The question is at which strain along [100] under uniaxial stress the transverse strain of CuAgSnSe3 (Cm) reaches 0.50 %, within 0.05 %. Calculations with MACE-MPA-0 in MACE provide the answer. Calculations are available only at -1.5, -0.75, +0.75 and +1.5 %, so the search is confined to these settings.

The first calculation, at -0.75 %, gives 0.23 %.

Because a crystal that is stretched in one direction usually shrinks across it, a result that is too low points to the side of the range where -1.5 % lies, and the run at that setting gave 0.47 %. This is close enough to the target of 0.50 %, and the search ended after two runs.